**Search for a target band gap among crystals that contain cadmium**

The search covers 13 crystals that contain cadmium, with the goal of a band gap of 3.00 eV to within 0.10 eV. Candidates are calculated one by one with HSE06 as implemented in VASP. Before these calculations, the structures had been relaxed with r2SCAN.

Before the search, the mean atomic mass of all candidates is known. The values are given below.

\begin{tabular}{lr}
\hline
candidate & mean atomic mass (u) \\
\hline
MgCd3O4 (Amm2) & 53.2 \\
ZnCdW2Se8 (P2) & 98.1 \\
GaCd2AgS4 (I-42m) & 66.3 \\
Cd8TeSe4S3 (P3m1) & 89.9 \\
HgCdSe2 (P3m1) & 117.7 \\
Cd2SeS (Pmmn) & 84.0 \\
Mg3Cd2O5 (R-3m) & 37.8 \\
CdGeAs2 (Aem2) & 83.7 \\
Li2CdGeTe4 (I-42m) & 88.7 \\
Cd2SeS (C2) & 84.0 \\
CdSnSb2 (P-4m2) & 118.7 \\
HfCdO3 (I4/mcm) & 67.8 \\
Zn2CdC3N6 (C2/m) & 30.3 \\
\hline
\end{tabular}

For crystals that contain cadmium, earlier results show a general trend: where the mean atomic mass is higher, the band gap is mostly smaller. This trend guides the choice. Starting with Li2CdGeTe4, the search obtains a band gap of 1.53 eV. Because the last result is too low, the search moves to a crystal with a lower mean atomic mass, namely MgCd3O4 (53.2 u). The result is 1.70 eV. The value falls short of the target. The next choice is Zn2CdC3N6, which has a lower mean atomic mass of 30.3 u, and the calculation gives 3.49 eV. The last two results, joined by a straight line, indicate a mean atomic mass of about 36.6 u. The next candidate is therefore Mg3Cd2O5, whose mean atomic mass of 37.8 u is closest, and the calculation gives 3.27 eV. The interval from 37.8 u to 53.2 u is where, according to the results and the guiding rule, the mean atomic mass of the wanted crystal should lie. None of the candidates not yet computed falls inside it, and the search therefore ended without a result. Its closest approach was Mg3Cd2O5, at 3.27 eV.